Searching crystals that contain indium for a given Young's modulus

This page records a search among 9 crystals that contain indium for a Young's modulus of 58.03 GPa (tolerance 1.00 GPa). Each candidate was calculated individually with GFN1-xTB as implemented in tblite.

Earlier calculations provide the volume per atom for every candidate, as given in the following table.

```json
[
  {"candidate": "In4P3N (P-43m)", "volume per atom (Å³)": 24.23},
  {"candidate": "Al4GaInP6 (Cm)", "volume per atom (Å³)": 22.31},
  {"candidate": "GaInAsP (Pmn2_1)", "volume per atom (Å³)": 24.38},
  {"candidate": "In6SbAsP4 (C2)", "volume per atom (Å³)": 27.82},
  {"candidate": "Al2Ga5InP8 (Cm)", "volume per atom (Å³)": 22.50},
  {"candidate": "GaIn4As2P3 (R3m)", "volume per atom (Å³)": 25.95},
  {"candidate": "AlGaIn4P6 (P3m1)", "volume per atom (Å³)": 24.74},
  {"candidate": "AlGa3In2P6 (C2)", "volume per atom (Å³)": 23.20},
  {"candidate": "Al5InP6 (P3m1)", "volume per atom (Å³)": 22.34}
]
```

The selection is guided by earlier results for crystals that contain indium: in these, a larger volume per atom mostly goes with a lower Young's modulus. The value obtained for AlGaIn4P6, the starting candidate, is 75.16 GPa. As the result exceeds the target, the search moves to a larger volume per atom. The next candidate, GaIn4As2P3 (25.95 Å³), yields 57.64 GPa. The result falls within the tolerance, so this crystal is the one that was looked for, and the search ends after two runs.